## Tuning the volume per atom of ZrTi3Si2Ge2 (Pm) by pressure

Search over pressure for ZrTi3Si2Ge2 (Pm). Target volume per atom: 15.1 Å³ within 0.1 Å³. Each run is a PBE calculation in VASP. The choice is limited to 0, 4, 8, 12 and 16 GPa. Runs at other settings are not possible.

The first run is at 4 GPa. It gives 15.9 Å³. The value so far is too high. It is known that pressure lowers the volume per atom. So the next setting is 8 GPa. It gives 15.5 Å³. Drawing a straight line through the two latest runs points to about 12.0 GPa. So the next run is at 12 GPa, which gives 15.1 Å³. This is close enough. The search is complete after three runs.

All runs are listed below in the order they were made.

```
pressure (GPa)  volume per atom (Å³)
4                               15.9
8                               15.5
12                              15.1
```